Crystals of four elements screened for a given volume per atom

The question was which of 9 crystals of four elements would give a volume per atom of 25.518 Å³, with a tolerance of 0.700 Å³. Candidates were calculated one after the other with PBEsol in VASP 6.6.1. The known mean atomic mass of each candidate is given below.

```
candidate   structure  mean atomic mass (u)
ZrHfNb2O8          Cm                  48.6
CdSn2PbS4      P4/mmm                  85.7
Ta3AlSi2C5         Cm                  62.4
Tl2AgBiCl6      Fm-3m                  93.8
Mg3Zn4CdO8         Pm                  35.9
SrAuPdGe2       I-4m2                 107.3
Hf2TiSnO8        Immm                  54.3
ZrBN2Cl         I-4m2                  33.1
BaLi4Se2I2     P4/mmm                  64.1
```

We used a trend seen in earlier results for crystals of four elements: a higher mean atomic mass mostly went with a larger volume per atom.

We started with Mg3Zn4CdO8, which gave 12.365 Å³.

The result was below the target, and we moved to a higher mean atomic mass with CdSn2PbS4 (85.7 u), which gave 23.224 Å³.

From the last two results, a linear estimate pointed to a mean atomic mass of about 96.2 u. Among the remaining candidates, Tl2AgBiCl6 was closest, with 93.8 u, and its result was 29.226 Å³.

The search was closed after three runs without a result. Judging by the computed values and the rule used to choose candidates, the wanted mean atomic mass lay between 85.7 u and 93.8 u. None of the untried candidates had a mean atomic mass in that interval. CdSn2PbS4's value of 23.224 Å³ was the closest one reached.